The question here is at which pressure the mean nearest-neighbour distance of Ba2LaTaO6 (R-3) comes to 2.200 Å, to within 0.003 Å. Calculations with PBE in SIESTA are used to find it. Calculations can be run only at the settings 0, 4, 8 and 16 GPa.

The first run, at 16 GPa, gives 2.136 Å. The result is too low. Physics helps with the next choice here: pressure usually brings the atoms closer together. Following this, we move to 8 GPa, which gives 2.165 Å. Fitting a straight line to the last two points, we expect the target at roughly -1.7 GPa. The closest available choice, 0 GPa, yields 2.202 Å. This is within the tolerance, so the search ends here.

The following table gathers every run discussed so far, listed in the order in which they were performed.

| pressure (GPa) | mean nearest-neighbour distance (Å) |
|---|---|
| 16 | 2.136 |
| 8 | 2.165 |
| 0 | 2.202 |